# Finding the biaxial strain in the (001) plane at which Ag2Se (P2_12_12_1) has a given volume per atom

The task is to find the biaxial strain in the (001) plane at which Ag2Se (P2_12_12_1) has a volume per atom of 20.055 Å³. A deviation of 0.007 Å³ is allowed. Each run is a calculation with PET-MAD-S 1.6, done in UPET. A calculation is possible at -1.5, -0.75, 0, +0.75 and +1.5 %, but at no other setting.

The first setting is 0 %. The value there is 20.070 Å³.

The value so far is too high. We know that stretching a crystal usually gives it more volume. So the next setting is -1.5 %, on the side this points to. It gives 20.018 Å³.

Draw a straight line through the last two results. It meets the target near -0.43 %. We run at -0.75 %, the closest setting. The result is 20.033 Å³.

No setting meets the tolerance. The target 20.055 Å³ falls between the results for -0.75 % and 0 %, which are neighbouring settings. The closer of the two is 0 %. It gives 20.070 Å³. A linear estimate puts the target at about -0.30 %.